### The share of O replaced by S at which LaCO (C2/m) has the wanted band gap

Goal: find the share of O replaced by S at which LaCO (C2/m) has a band gap of 2.3 eV (±0.1 eV). All runs used r2SCAN in the unnamed code. Runs are only available at 0, 25, 50, 75 and 100 %.

A first run at 25 % gives 2.9 eV.

Too high. With one point the direction is unclear, so a second run at 0 % gives 3.4 eV.

A linear estimate from the last two runs points to about 55 %, so I ran the nearest setting, 50 %: 2.5 eV.

Right direction, but not far enough, so next is 75 %: 2.3 eV.

That is close enough, so the search stops after four runs.